Among 13 crystals with the wurtzite structure, one with a band gap of 1.546 eV, within 0.200 eV, is sought. Each candidate gets a separate SCAN calculation in GPAW 26.7.0. The geometries used here were relaxed with PBE in an earlier step.

Known mean atomic masses of the candidates:

```
candidate,mean atomic mass (u)
BeTe,68.31
ZnTe,96.49
BP,20.89
GaSb,95.74
AlN,20.49
GaN,41.87
InN,64.41
WN,98.92
ZnO,40.69
BeO,12.51
GaP,50.35
ZnS,48.72
BeS,20.54
```

In earlier results for crystals with the wurtzite structure, those with a higher mean atomic mass mostly have a smaller band gap. The choice of candidate follows this trend.

Candidate one is ZnS, at 2.571 eV. Above the target. Next is InN, whose mean atomic mass is higher at 64.41 u, giving 0.000 eV. Linear estimate: a mean atomic mass of about 54.98 u. Nearest remaining candidate: GaP, at 50.35 u, giving 1.647 eV. GaP meets the target with 1.647 eV, after three runs.